# Choice of biaxial strain in the (0001) plane to reach a specified density for ZnCoO2 (P3m1)

The aim is to find the biaxial strain in the (0001) plane at which the density of ZnCoO2 (P3m1) reaches 5.377 g/cm³, to within 0.007 g/cm³. This is answered with PBE calculations in VASP 6.6.1. Calculations can be run only at the following settings: -0.75, 0, +0.75 and +1.5 %.

The search begins at +1.5 %, where the value is 5.247 g/cm³.

The value so far is too low. Since stretching a crystal usually lowers its density, the next setting lies on the side this indicates, and 0 % gives 5.333 g/cm³.

On a linear estimate from the two most recent runs, the target lies near -0.77 %. A run at -0.75 %, the nearest available setting, gives 5.379 g/cm³.

This is within tolerance of the target, so the search ends here.

The runs described above are listed in the table below in the order in which they were carried out.

| strain (%) | density (g/cm³) |
|---|---|
| 1.5 | 5.247 |
| 0 | 5.333 |
| -0.75 | 5.379 |